The question is at which thickness of a film with (0001) faces the mean nearest-neighbour distance of Ru (hcp) reaches 2.6572 Å, within 0.0004 Å. Calculations with EAM in LAMMPS answer it. Calculations are available only at 6.4, 8.6, 10.7 and 12.9 Å, so the answer must be chosen from these settings.

Starting at 8.6 Å gives 2.6597 Å. The value is too high so far, and the direction of change is not yet known, so 6.4 Å is tried next. The result is 2.6687 Å. After the step in the wrong direction, the search reverses and continues at 12.9 Å with a result of 2.6571 Å. With this result inside the tolerance, the search stops.